The question is which of these 12 crystals of space group Imm2 that contain carbon has a Debye temperature of 603.8 K, within 10.0 K. The Debye temperature is calculated with PET-OMat-S in UPET, one candidate at a time. Every candidate has a known mean atomic mass, shown in the following table.

| candidate | mean atomic mass (u) |
|---|---|
| TiTa5C3N3 | 85.89 |
| MoSi2C3 | 31.36 |
| Ge2Sn5C3 | 77.48 |
| TaNbMoC3 | 67.64 |
| Si2Ge2SnC | 55.36 |
| GeSn3C2 | 75.46 |
| ZrHf2CN2 | 81.37 |
| TaNbWC3 | 82.29 |
| ZrNb2CN2 | 52.84 |
| TaNbCrC3 | 60.31 |
| TiTa3NbC5 | 74.37 |
| Hf2TiCN2 | 74.15 |

Earlier results for crystals of space group Imm2 that contain carbon show that those with a higher mean atomic mass mostly have a lower Debye temperature. That guides the choice of the next candidate. I started with GeSn3C2 and got a Debye temperature of 333.4 K. Too low. The next candidate is MoSi2C3, whose mean atomic mass is lower at 31.36 u, and it gives 604.2 K. That is within the tolerance, so this crystal is the one being looked for.